For LiHS (Ama2), we seek the shear strain between [001] and [010] that brings the mean nearest-neighbour distance to 1.7207 Å, allowing a deviation of 0.0006 Å. The values come from CP2K 2026.2 calculations with PBE+D3. Calculations are available at 0, +2.25, +4.5 and +6.75 % and at no other settings.

The first run, at 0 %, gives 1.7247 Å. Too high a value from the first run, made at the end of the available range, leaves only one direction open. The next run therefore uses +4.5 % and gives 1.7170 Å. A straight line through the last two runs reaches the target at about +2.3 %. The nearest available setting is +2.25 %, which gives 1.7206 Å. Here the result agrees with the target of 1.7207 Å to within the tolerance, and the search closes after three runs.